## Finding the biaxial strain in the (110) plane that gives KI (rock salt) the wanted density

For KI (rock salt), I'm looking for the biaxial strain in the (110) plane that gives a density of 3.253 g/cm³ ± 0.004 g/cm³, using PBEsol in VASP 6.6.1. The runs are limited to the following settings: -2.25, -1.5, -0.75 and 0 %.

First run at 0 %: 3.195 g/cm³. Stretching a crystal usually lowers its density. Given that the value is too low, -0.75 % is the sensible next setting, and it gives 3.223 g/cm³. The last two runs, joined by a straight line, hit the target at roughly -1.55 %. -1.5 % is the nearest setting I can use, and it gives 3.251 g/cm³. That meets the target of 3.253 g/cm³ within the tolerance. The search is finished.